The question addressed here is which of 14 crystals of space group C2/m has a shear modulus of 96.53 GPa, within 6.00 GPa. The shear modulus is calculated with PET-MAD-S 1.6 in UPET, one candidate at a time. Earlier calculations provide the volume per atom for each candidate, as given in the following table.

```
candidate   volume per atom (Å³)
Au3PdSn2                  20.445
Ti2WMoC4                  10.213
Sc2AlIn3N6                11.416
AlGaW2B2                  11.493
Ta2Nb4N3                  13.443
Ti2W3                     16.047
Cd6Te3Se2S                25.009
Nb3Mo4                    16.687
In2BiSbTe4                33.167
Hf4TiC5                   12.076
HfW3N4                    10.483
SiSn3Se8                  25.410
Hf2TiWO8                  11.759
Pb7Se5S2                  28.749
```

In earlier results for crystals of space group C2/m, the volume per atom and the shear modulus mostly move in opposite directions: a larger volume per atom goes with a lower shear modulus. This is used to select candidates.

1. The first crystal calculated is AlGaW2B2, with the result 153.73 GPa.
2. Since the value is too high, a candidate with a larger volume per atom follows, namely Nb3Mo4 with 16.687 Å³. The calculation gives 63.96 GPa.
3. A straight line through the last two results puts the target at a volume per atom of about 14.803 Å³. Of the remaining candidates, Ti2W3 comes nearest (16.047 Å³), and it gives 70.09 GPa.
4. Since the value is too low, a candidate with a smaller volume per atom follows, namely Ta2Nb4N3 with 13.443 Å³. The calculation gives 94.13 GPa.

This identifies the crystal sought, after four runs.